The task: find among 10 crystals that contain indium one whose transverse speed of sound is 1.9 km/s, within 0.1 km/s. I worked through the candidates one at a time with PBEsol+D3(BJ) in SIESTA 5.4.2.

I started from earlier calculations, which provide the mean nearest-neighbour distance of every candidate, as listed below.

| candidate | mean nearest-neighbour distance (Å) |
|---|---|
| AlIn5P6 (P3m1) | 2.49 |
| InSb (zinc blende) | 2.81 |
| InP (zinc blende) | 2.54 |
| AlInO3 (R3c) | 1.93 |
| In3As2P (Imm2) | 2.57 |
| InAs (zinc blende) | 2.63 |
| In2AsP (P-4m2) | 2.57 |
| In3AsPN (Imm2) | 2.39 |
| GaInAsP (Pmm2) | 2.44 |
| InP (wurtzite) | 2.54 |

To pick the next candidate, I leaned on a pattern seen in earlier results for crystals that contain indium: where the mean nearest-neighbour distance is larger, the transverse speed of sound is mostly lower.

The first candidate is GaInAsP, and its transverse speed of sound comes out as 2.7 km/s. The value is too high, so the next candidate has a larger mean nearest-neighbour distance: InSb, at 2.81 Å, giving 1.9 km/s. That meets the target of 1.9 km/s, so this crystal is the one.